At which strain along the line at right angles to a shortest lattice vector under uniaxial stress does the mean nearest-neighbour distance of GeS2 (single layer) come to 2.2520 Å, to within 0.0007 Å? We answer this question with MACE-MPA-0 calculations in MACE. The search is restricted to the settings at which runs can be performed, namely -1.5, 0, +1.5 and +3 %.

A first calculation at 0 % gives a value of 2.2590 Å.

Because stretching a crystal usually moves its atoms apart, a result that is too high tells us on which side of the current setting to look. The next run uses −1.5 % and yields 2.2519 Å.

This value is close enough to 2.2520 Å, and the search is complete after two runs.

Interpolated between the runs, the setting for exactly 2.2520 Å is about −1.48 %.